## Finding the strain along [11-20] under uniaxial stress at which BN (R3m) reaches the wanted minimum direct gap

At what strain along [11-20] under uniaxial stress does BN (R3m) reach a minimum direct gap of 4.470 eV, to within 0.005 eV? I run LDA calculations in SIESTA to answer that. I can run the calculations at -2, -1, 0, +1 and +2 % and at no other settings.

The first result, at +1 %, is 4.508 eV.

The value lies above the target. To find the direction, I add a run at +2 %, which gives 4.469 eV. That result is close enough to 4.470 eV, and the search ends after two runs.